## Screening crystals that contain tellurium by band gap

This report follows a search among 12 crystals that contain tellurium. The target is a band gap of 2.307 eV within 0.070 eV, and we calculate each candidate with LDA in Elk 10.4.9. Before these calculations, PBEsol relaxes all crystal structures. Below, we list the mean atomic mass of each candidate, available before the search.

\begin{tabular}{lrr}
\hline
candidate & structure & mean atomic mass (u) \\
\hline
LiAgTe & half-Heusler & 80.8 \\
SrTe & rock salt & 107.6 \\
HgTe & P6\_3mc & 164.1 \\
Hg3Te2Se & I-4m2 & 156.0 \\
Zn2TeSe & P3m1 & 84.3 \\
CaTe3 & P4/mmm & 105.7 \\
ZnCdTe2 & P-4m2 & 108.2 \\
NbTeF2 & P4/mmm & 64.6 \\
K2TeCl6 & Fm-3m & 46.5 \\
SrSnTe3 & P6\_3/mmc & 117.8 \\
KNaTe & P4/nmm & 63.2 \\
Ge2SnTe3 & P3m1 & 107.8 \\
\hline
\end{tabular}

Earlier results for crystals that contain tellurium show that those with a higher mean atomic mass mostly have a smaller band gap, and this guides the choice. First we calculate KNaTe and obtain 1.827 eV. To bring the value up, we take K2TeCl6, a crystal with a lower mean atomic mass of 46.5 u. The result is 2.303 eV. This is the crystal in question, and the search ends after two runs.